# Electron affinity among films with (110) faces that contain oxygen

Among 11 films with (110) faces that contain oxygen, one is sought whose electron affinity equals 6.287 eV, to within 0.200 eV. Candidates are calculated one after another with HSE06, using VASP 6.6.1. The crystal structures used in these calculations had previously been relaxed with r2SCAN.

Previous calculations have established the band gap of each candidate, and these values are summarized in the table.

\begin{tabular}{lrrr}
\hline
candidate & crystal structure & film & band gap (eV) \\
\hline
AuO(110) & P2\_1/c & 14.0 Å & 0.491 \\
PbO2(110) & rutile & 10.6 Å & 0.675 \\
Ag2O3(110) & Fdd2 & 16.2 Å & 0.897 \\
GeO2(110) & rutile & 15.6 Å & 3.352 \\
ThSiO4(110) & I4\_1/amd & 5.0 Å & 5.347 \\
SnSiO4(110) & C222\_1 & 15.4 Å & 4.409 \\
NiAsO4(110) & I4\_1md & 13.2 Å & 1.269 \\
LaVO4(110) & I4\_1/amd & 10.5 Å & 4.414 \\
TiO2(110) & I4\_1/amd & 4.0 Å & 3.443 \\
LaBiTe2O(110) & P4/nmm & 8.5 Å & 0.907 \\
K2O(110) & antifluorite & 9.0 Å & 1.950 \\
\hline
\end{tabular}

Earlier results for films with (110) faces that contain oxygen show that those with a larger band gap mostly have a smaller electron affinity, and this tendency guides the choice of candidates. Starting with PbO2(110), the calculated electron affinity amounts to 7.370 eV. This result is too high, so a crystal with a larger band gap is taken next: K2O(110), whose band gap is 1.950 eV. It gives 1.228 eV. A straight line through the last two results places the target at a band gap of about 0.900 eV. Among the remaining candidates, Ag2O3(110) comes nearest, with 0.897 eV, and gives 6.130 eV. With this value the search is complete, as this crystal meets the requirement.